**Searching films that contain tungsten for a wanted value of surface energy**

The target was a surface energy of 1.67 J/m², with a tolerance of 0.07 J/m², and the candidates were 16 films that contain tungsten. Each run used PBE in the unnamed plane-wave code and covered a single candidate. Before the search, we gathered the mean nearest-neighbour distance of each candidate from earlier calculations:

<table>
<tr><th>candidate</th><th>crystal structure</th><th>film</th><th>mean nearest-neighbour distance (Å)</th></tr>
<tr><td>WP(001)</td><td>Pnma</td><td>6.3 Å</td><td>2.46</td></tr>
<tr><td>TaW2(10-10)</td><td>CdI2 type</td><td>3.9 Å</td><td>2.51</td></tr>
<tr><td>TaW(010)</td><td>Cmmm</td><td>11.6 Å</td><td>2.76</td></tr>
<tr><td>W3Si4Ge2(100)</td><td>C2/m</td><td>4.0 Å</td><td>2.56</td></tr>
<tr><td>Co3W(0001)</td><td>P6_3/mmc</td><td>6.1 Å</td><td>2.48</td></tr>
<tr><td>WPbO4(001)</td><td>I4_1/a</td><td>6.1 Å</td><td>1.92</td></tr>
<tr><td>W3MoSi8(010)</td><td>Cmmm</td><td>3.9 Å</td><td>2.51</td></tr>
<tr><td>WSi3C4(11-20)</td><td>P3m1</td><td>4.7 Å</td><td>1.84</td></tr>
<tr><td>NbWMo2(010)</td><td>Cmm2</td><td>9.1 Å</td><td>2.70</td></tr>
<tr><td>HfWO4(100)</td><td>P-1</td><td>5.0 Å</td><td>1.99</td></tr>
<tr><td>AlW2N(10-10)</td><td>P6_3/mmc</td><td>9.8 Å</td><td>2.24</td></tr>
<tr><td>WMoC(100)</td><td>I-4m2</td><td>4.3 Å</td><td>2.12</td></tr>
<tr><td>TaWSi2Ge2(100)</td><td>C2/m</td><td>4.1 Å</td><td>2.56</td></tr>
<tr><td>In2WO6(001)</td><td>P4_2/mnm</td><td>4.8 Å</td><td>1.98</td></tr>
<tr><td>WMo(010)</td><td>Cmmm</td><td>4.5 Å</td><td>2.60</td></tr>
<tr><td>WO3(11-20)</td><td>P6/mmm</td><td>12.4 Å</td><td>1.91</td></tr>
</table>

Earlier data on films that contain tungsten showed a larger mean nearest-neighbour distance mostly paired with a higher surface energy. The next candidate was chosen with this in mind.

For the first candidate, Co3W(0001), the calculation gave 2.75 J/m². The last value exceeded the target, so HfWO4(100), with its smaller mean nearest-neighbour distance of 1.99 Å, was calculated next, giving 1.68 J/m². The result was within the tolerance of the target, which identified this crystal as the one sought.